# Biaxial strain in its plane needed for a given film height in TiSnS4 (single layer)

Calculations with MACE-MPA-0, run in MACE 0.3.16, were used to find the biaxial strain in its plane that brings the film height of TiSnS4 (single layer) to 2.989 Å, allowing a deviation of 0.009 Å. Calculations for this entry are available only at -3, -1.5, 0, +1.5 and +3 %.

The opening run is made at 0 % and comes out at 2.904 Å.

The value lies below the target. With only one point it is unclear in which direction to move, so the next run is at -1.5 %. It gives 2.948 Å.

Taking a straight line through the previous two runs, the target falls at about -2.9 %, and the closest setting that can be used, -3 %, produces 2.994 Å.

With this the result falls inside the tolerance, so no further runs are needed.